## Target band gap in crystals that contain zinc

Task: find which of 13 crystals that contain zinc has a band gap of 1.29 eV, within 0.10 eV. Band gap calculated one candidate at a time with r2SCAN in the unnamed plane-wave code.

From earlier calculations, mean nearest-neighbour distance is already available for each candidate:

| candidate | mean nearest-neighbour distance (Å) |
|---|---|
| Mg2ZnCdO4 (C2/m) | 2.15 |
| HfZn3 (Fm-3m) | 2.73 |
| Mg2ZnCdO4 (Cm) | 2.00 |
| Mg7Zn (P-6m2) | 3.07 |
| MgZnC2N4 (P2/m) | 1.46 |
| Zn3BeS4 (P-43m) | 2.21 |
| Zn3Te2Se (P3m1) | 2.55 |
| ZnSnF6 (R-3) | 1.98 |
| ZnGa2SiAs4 (I-42m) | 2.40 |
| CaZnGeSe3 (P-6) | 2.66 |
| ScZn2Ru (Heusler) | 2.70 |
| Ta2ZnMo (Heusler) | 2.77 |
| Zn2GaIn3O8 (R-3m) | 2.04 |

Earlier results for crystals that contain zinc show that a larger mean nearest-neighbour distance mostly goes with a smaller band gap. This guides the choice of candidates here.

First candidate: ScZn2Ru. Band gap: 0.00 eV. This is too low, so the next candidate has a smaller mean nearest-neighbour distance: ZnGa2SiAs4, with 2.40 Å. It gives 1.28 eV. This crystal fits. No further candidates checked.